**Target density of GeSb2Te4 (R-3m) and the corresponding biaxial strain in the (0001) plane**

A density of 6.649 g/cm³, within 0.005 g/cm³, was sought for GeSb2Te4 (R-3m) by varying the biaxial strain in the (0001) plane. All runs were performed with WC in SIESTA. The settings available for the runs are limited to -1, -0.5, 0, +0.5 and +1 %.

The first run, at −1 %, gave 6.676 g/cm³. The result up to this point was too high. This, together with the fact that stretching a crystal usually lowers its density, led to 0 % being calculated next, and 6.621 g/cm³ was obtained. By a linear estimate, the target is reached at about −0.51 %. The run at the nearest setting, −0.5 %, yielded 6.649 g/cm³. As this falls within the tolerance, no further settings were examined.